**Which of the films that contain gallium has the minimum direct gap I want?**

My aim was a crystal with a minimum direct gap of 3.3 eV, within 0.1 eV, chosen from 14 films that contain gallium. I calculated each candidate's minimum direct gap in turn with PBEsol in Quantum ESPRESSO. The table below lists the mean nearest-neighbour distance for every candidate, taken from earlier calculations.

| candidate | crystal structure | film | mean nearest-neighbour distance (Å) |
|---|---|---|---|
| Al2GaP2N(11-20) | P3m1 | 3.6 Å | 2.072 |
| Ga2InN3(100) | Cmc2_1 | 5.0 Å | 1.903 |
| Sc5GaN6(010) | C2/m | 14.1 Å | 2.127 |
| Al2GaN3(100) | Cmc2_1 | 4.7 Å | 1.833 |
| VGaS4(110) | Cmcm | 11.3 Å | 2.148 |
| Al3GaO6(11-20) | R-3 | 7.3 Å | 1.811 |
| LiGaO2(100) | Pna2_1 | 5.4 Å | 1.807 |
| Ga2AsN(11-20) | P3m1 | 7.1 Å | 2.033 |
| Al2GaInO6(10-10) | P-3m1 | 11.0 Å | 1.893 |
| Ga5As4P(11-20) | R3m | 7.9 Å | 2.406 |
| GaAlN2(110) | P4/mmm | 6.2 Å | 2.041 |
| AlGa2In2P5(11-20) | R3m | 7.9 Å | 2.372 |
| ScGaN2(11-20) | R3m | 9.9 Å | 1.951 |
| GaInO3(11-20) | R3c | 5.3 Å | 1.954 |

Among films that contain gallium, earlier results suggest that a larger mean nearest-neighbour distance mostly goes with a smaller minimum direct gap. That gave me a way to choose. The first candidate is GaAlN2(110), and its minimum direct gap comes out as 1.3 eV. The value is too low, so the next candidate has a smaller mean nearest-neighbour distance: LiGaO2(100), at 1.807 Å, giving 3.4 eV. With this, the search is over: this crystal is the one I was after.